Mean nearest-neighbour distance of Al2CoO4 (spinel) as a function of biaxial strain in the (001) plane

At what biaxial strain in the (001) plane does the mean nearest-neighbour distance of Al2CoO4 (spinel) come to 1.9098 Å, within 0.0008 Å? Calculations with PBEsol in GPAW 26.7.0 answer this. The computed data cover only the settings 0, +1.2, +2.4 and +3.6 %.

The search starts at 0 %, with 1.9262 Å. Since the result at the extreme setting was already too high, the search continues on the one remaining side with +2.4 %, which gives 1.9154 Å. A straight line through the last two runs reaches the target at about +3.6 %, and the nearest available setting, +3.6 %, gives 1.9101 Å. This is within the tolerance of the target, and the search ends.